Among 10 crystals that contain copper, we look for a maximum zone-centre phonon frequency without LO shift of 242.5 cm⁻¹ within 3.0 cm⁻¹. Candidates are run one after another with PET-OMat-S in UPET.

For each candidate, the mean nearest-neighbour distance from earlier calculations is as follows.

```
candidate       structure  mean nearest-neighbour distance (Å)
In2Cu2SeS3             C2                               2.3865
Co3Cu3Sb2            Amm2                               2.5559
ScGaCu2Se4            I-4                               2.4636
Al3NiCu2             Fmm2                               2.4242
Ni3CuAu2Sn6         P-3m1                               2.6140
CeCuBi       half-Heusler                               2.9345
GaNi2Cu2Ag3          Pmmm                               2.6124
CoCu6Pt             P-6m2                               2.5595
Ni2CuSn             P-6m2                               2.4319
Fe2CoCu3Pt2          Pmm2                               2.5189
```

Among crystals that contain copper, a larger mean nearest-neighbour distance has mostly gone with a lower maximum zone-centre phonon frequency without LO shift in earlier results, and the search uses this as a guide.

1. First up is CoCu6Pt: 238.4 cm⁻¹.
2. The value lies below the target. Next is Fe2CoCu3Pt2, whose mean nearest-neighbour distance of 2.5189 Å is smaller, and it gives 240.9 cm⁻¹.

Here the search ends, since this is the crystal that was looked for.